We want to find the thickness of a hydrogen-capped film with (10-10) faces at which SiGe (wurtzite) has a minimum direct gap of 1.47 eV, give or take 0.02 eV. To find it, we run HSE06@PBE in GPAW 26.7.0. Before these calculations, the crystal structures had already been relaxed with PBEsol. Runs exist for 6.8, 10.2, 13.6 and 16.9 Å. Those are the only settings we can pick from.

The first run, at 6.8 Å, gives 1.74 eV. So the opening run was at the edge of the range, and it gave too high a value. There is no room to go further out, which means every remaining candidate is on one side. We take 13.6 Å next and get 1.34 eV. We've bracketed the target between 6.8 Å and 13.6 Å. So we go to 10.2 Å, between the two, and get 1.47 eV. So the result falls within the tolerance, and the search is finished after three runs.